# The mean nearest-neighbour distance across crystals that contain zinc and the search for a match

The question here is which of 9 crystals that contain zinc has a mean nearest-neighbour distance of 2.64 Å to within 0.03 Å. We calculate the mean nearest-neighbour distance candidate by candidate with LDA, using GPAW. For guidance we list the known mean atomic mass of each candidate:

```
candidate	structure	mean atomic mass (u)
ScZnGe	P-62m	61.0
ZnAg2SnS4	I-42m	66.0
LiZnN	half-Heusler	28.8
BaZnFeH6	F-43m	29.4
MgZnCd2Te4	I-4	103.1
MnZn2Ni	P4/mmm	61.1
Zn2CdS3	Imm2	56.6
ZnHg3TeSe2S	Amm2	123.1
ZnO	wurtzite	40.7
```

Earlier work on crystals that contain zinc shows that their mean atomic mass and mean nearest-neighbour distance mostly rise together: a higher mean atomic mass tends to mean a larger mean nearest-neighbour distance. This informs our choice.

First in line is Zn2CdS3. Its mean nearest-neighbour distance is 2.32 Å. Being below the target, this calls for a candidate with a higher mean atomic mass. MgZnCd2Te4, at 103.1 u, gives 2.66 Å. The result falls within the tolerance, so this is the crystal the search was after.